The question is at which biaxial strain in the (001) plane the lattice thermal conductivity at 300 K of HfNiSn (half-Heusler) reaches 16.54 W/(m K), within 0.30 W/(m K). I answered it with PBEsol calculations in VASP. We can run the calculations at 0, +1.2, +2.4 and +3.6 % and at no other setting.

The first run is at 0 % and gives 18.56 W/(m K). The opening run was at the limit of the settings and gave too high a value. All other settings are therefore on the same side, and +2.4 % came next. It returned 14.30 W/(m K). A straight line through the last two runs reaches the target at about +1.1 %. The nearest available setting is +1.2 %, which gives 16.61 W/(m K). With this result inside the tolerance, the search is complete after three runs.